This entry searches 10 crystals that contain niobium for one with a density of 6.59 g/cm³, within 0.10 g/cm³. Candidates are calculated one by one with r2SCAN+rVV10 in the unnamed code.

For every candidate, the mean atomic mass is already known. It is listed below.

| candidate | mean atomic mass (u) |
|---|---|
| Ba2YNbO6 (Fm-3m) | 55.25 |
| ZrNbTe2S2 (P-6m2) | 83.91 |
| NbSe2 (CdI2 type) | 83.62 |
| ZrNbPb2O6 (Fm-3m) | 69.45 |
| ZrNb2CN2 (Imm2) | 52.84 |
| NbAlO4 (Cmc2_1) | 30.65 |
| NbSb5O6 (I4/mmm) | 66.48 |
| Li2TaNbO6 (C2) | 38.37 |
| Sr3TaNb2O9 (P-3m1) | 51.57 |
| Ca2NbBiO6 (Amm2) | 47.80 |

Trend for crystals that contain niobium: higher mean atomic mass, mostly higher density. Used to guide the search.

Run 1 is Li2TaNbO6. Its density comes out as 5.43 g/cm³. This is too low. The next candidate is ZrNb2CN2, whose mean atomic mass is higher, at 52.84 u. It gives 7.73 g/cm³. A linear estimate from the last two results gives a mean atomic mass of about 45.67 u. The nearest candidate left is Ca2NbBiO6 (47.80 u). Result: 3.85 g/cm³. A straight line through the last two points meets the target near a mean atomic mass of 51.36 u. Among those left, Sr3TaNb2O9 is nearest with 51.57 u. Its result is 6.56 g/cm³. This crystal meets the target. Done.